At which pressure does the volume per atom of Ba2SnO4 (I4/mmm) reach 16.22 Å³, within 0.03 Å³? We answer this with PET-MAD-S 1.6 calculations in UPET. The available settings are 0, 1.5, 3 and 4.5 GPa. No other settings can be run.

We start at 0 GPa. The result is 16.44 Å³. The value so far is too high. Since pressure lowers the volume per atom, the next setting is 3 GPa. It gives 16.01 Å³. From a straight line through the last two points, the target lies at about 1.5 GPa. The run at 1.5 GPa gives 16.22 Å³. The result meets the target of 16.22 Å³ within the tolerance. The search ends after three runs.